The question was at which biaxial strain in the (0001) plane the density of NbWSe2S2 (P-6m2) comes to 6.979 g/cm³, within 0.020 g/cm³. We answered it with PBE+D3(BJ) calculations in GPAW. Calculations are available only at 0, +1, +2 and +3 %.

The first run, at 0 %, gave 7.206 g/cm³. So far the result is too high. It is known that stretching a crystal usually lowers its density. The search therefore moves to +2 %. There the value is 6.974 g/cm³. This meets the tolerance. In total, the search required two runs.